Goal: a Young's modulus of 52 GPa ± 2 GPa among 8 crystals of space group Fmm2 that contain sulfur. Candidates are calculated one by one (PET-OMat-S, UPET). Mean nearest-neighbour distance for each candidate, from earlier calculations:

| candidate | mean nearest-neighbour distance (Å) |
|---|---|
| GaAgHg2Se2S2 | 2.4652 |
| Zn4Cd4TeSeS6 | 2.4605 |
| Zn2Cd2SeS3 | 2.4404 |
| Rb2Pt3Se2S2 | 2.6993 |
| Zn3CdSe2S2 | 2.4282 |
| Zn2Cd2Se3S | 2.4799 |
| Na3SbSe2S2 | 2.6154 |
| MnCu2SnSe2S2 | 2.3773 |

For crystals of space group Fmm2 that contain sulfur, earlier results link a larger mean nearest-neighbour distance mostly to a lower Young's modulus. The next candidate is picked accordingly. The first candidate is Na3SbSe2S2, with a Young's modulus of 22 GPa. Too low. Next is Zn4Cd4TeSeS6, whose mean nearest-neighbour distance is smaller (2.4605 Å). Result: 59 GPa. The last two results, joined by a straight line, point to a mean nearest-neighbour distance near 2.4898 Å. Zn2Cd2Se3S, at 2.4799 Å, comes nearest and gives 56 GPa. No remaining candidate lies in the required mean nearest-neighbour distance window of 2.4799 Å to 2.6154 Å, which follows from the results and the rule that guided the search. The search therefore stops here, after three runs. Closest was Zn2Cd2Se3S, at 56 GPa.